# Dependence of the volume per atom of Si3Ge3N8 (R3) on biaxial strain in the (0001) plane

The aim was to find the biaxial strain in the (0001) plane at which the volume per atom of Si3Ge3N8 (R3) reached 10.716 Å³, within 0.020 Å³. This was determined by calculations with PBE in VASP 6.6.1. No settings other than 0, +0.75, +1.5 and +2.25 % could be used for the runs.

The first run, at 0 %, gave 10.651 Å³.

The current value was too low, and because stretching a crystal usually gives it more volume, the search turned to the side this implied. At +0.75 % the result was 10.775 Å³. The search therefore found no suitable setting. Of the two neighbouring settings 0 % and +0.75 %, whose results lay on either side of the target of 10.716 Å³, +0.75 % was closer, with 10.775 Å³. Linear interpolation gave an estimate of about +0.39 %.